### On the biaxial strain in the (001) plane needed for a given mean nearest-neighbour distance in CdPb3S4 (Pmmm)

At which biaxial strain in the (001) plane does the mean nearest-neighbour distance of CdPb3S4 (Pmmm) reach 2.864 Å, within 0.001 Å? Calculations with PBE in GPAW answer this. Runs could be performed at -1, 0, +1 and +2 % and at no other settings.

A first calculation at 0 % gives 2.875 Å. The value so far was too high. Since stretching a crystal usually moves its atoms apart, the next run moved to −1 %, which gave 2.864 Å. The result falls within the tolerance, which concluded the search.